One of 13 crystals of space group P4/mmm is to be found whose Debye temperature is 613.1 K, to within 20.0 K. r2SCAN calculations in VASP 6.6.1 treat one candidate at a time. Each candidate's mean atomic mass, known in advance, is given below.

```
candidate   mean atomic mass (u)
TiIn                       81.34
WS2O                       65.99
La2PN                      80.70
Zr2BC                      51.32
NbMoC2                     53.22
Sr2CaAsBr3                 75.71
SrAuO2                     79.15
WTeO6                      50.93
K2TaNbO6                   44.80
HgPd                      153.50
ZrHfC2                     73.43
ZrTiCN                     41.28
NiSi                       43.39
```

In earlier results for crystals of space group P4/mmm, mean atomic masses and Debye temperatures mostly move in opposite directions. A higher mean atomic mass thus suggests a lower Debye temperature.

1. Sr2CaAsBr3 is calculated first and gives 247.5 K.
2. To raise the result, the next crystal has a lower mean atomic mass: ZrTiCN, 41.28 u, giving 816.3 K.
3. Drawing a straight line through the last two results gives a mean atomic mass of about 53.58 u. The closest remaining crystal is NbMoC2, at 53.22 u, with 732.1 K.
4. A linear estimate puts the target at a mean atomic mass of about 70.09 u. ZrHfC2, at 73.43 u, is the nearest remaining candidate and gives 617.0 K.

The search is over: this is the crystal sought. Total: four runs.